## Matching a wanted minimum direct gap within films that contain selenium

Among 9 films that contain selenium, the workflow searches for one with a minimum direct gap of 1.35 eV within 0.04 eV. The minimum direct gap is obtained from PBE calculations in VASP 6.6.1, one candidate at a time. Earlier calculations provide the mean nearest-neighbour distance for every candidate, as shown in the following table.

```
candidate         crystal structure                    film  mean nearest-neighbour distance (Å)
MgZnSeS(11-20)                 P3m1                  16.1 Å                                 2.41
Zn2TeSe(110)                      –  9 Å, Se at the surface                                 2.51
SiSe2(110)                    I-42d                   8.5 Å                                 2.23
Mg4TeSe3(11-20)                 R3m                   8.7 Å                                 2.57
MgHg2Te2Se(100)               I-4m2                   4.6 Å                                 2.71
PbSe(001)                 rock salt                  15.5 Å                                 2.98
LaSeBr(010)                    Pnma                   9.0 Å                                 2.92
Zn3Be3Se2S4(010)                 Cm                  16.8 Å                                 2.17
Y2SeO2(11-20)                 P-3m1                   5.8 Å                                 2.35
```

Previous results for films that contain selenium point to a common trend, in which candidates with a larger mean nearest-neighbour distance mostly have a smaller minimum direct gap. This trend is used to pick the next candidate.

The first candidate is Y2SeO2(11-20), with a calculated minimum direct gap of 1.77 eV. Since the value is too high, a candidate with a larger mean nearest-neighbour distance is chosen next. This is Zn2TeSe(110), whose mean nearest-neighbour distance is 2.51 Å, and its result is 1.32 eV. The search is complete after two runs, because this crystal matches the target within the tolerance.